Among 8 films that contain calcium, one is sought whose surface energy equals 1.02 J/m² within 0.03 J/m². Each candidate is calculated in turn with PET-OMat-S+D3(BJ) in UPET.

The following table summarizes the mean nearest-neighbour distance of the candidates, as obtained in earlier calculations.

```
candidate	crystal structure	film	mean nearest-neighbour distance (Å)
CaBe2As2(11-20)	P-3m1	9.5 Å	2.37
CaMg2Bi2(0001)	P-3m1	7.6 Å	2.91
Ca2TeSe(11-20)	R3m	9.5 Å	2.82
Ca2IN(11-20)	R-3m	5.6 Å	2.54
CaB6(110)	Pm-3m	8.8 Å	1.85
CaMgSi(010)	Pnma	6.6 Å	2.76
CaSnO3(001)	Pnma	8.4 Å	2.11
CaZrS3(010)	Pnma	3.7 Å	2.46
```

For films that contain calcium, earlier results show a general trend: where the mean nearest-neighbour distance is larger, the surface energy is mostly lower. This trend guides the choice.

The first candidate is Ca2TeSe(11-20), whose surface energy comes out as 0.48 J/m². Because the last result is too low, the search moves to a crystal with a smaller mean nearest-neighbour distance, namely Ca2IN(11-20) (2.54 Å). The result is 0.88 J/m². From the last two results, a linear estimate puts the target at a mean nearest-neighbour distance of about 2.44 Å. The best match among the remaining candidates is CaZrS3(010), with 2.46 Å. It gives 0.61 J/m². With CaZrS3(010), the result moves away from the target rather than toward it. The mean nearest-neighbour distance is evidently not all that counts, and further candidates are needed. Since the result is below the target, a crystal with a smaller mean nearest-neighbour distance is chosen next. This is CaBe2As2(11-20), whose mean nearest-neighbour distance is 2.37 Å, and its result is 1.00 J/m². This crystal meets the target of 1.02 J/m² within the tolerance, and the search ends after four runs.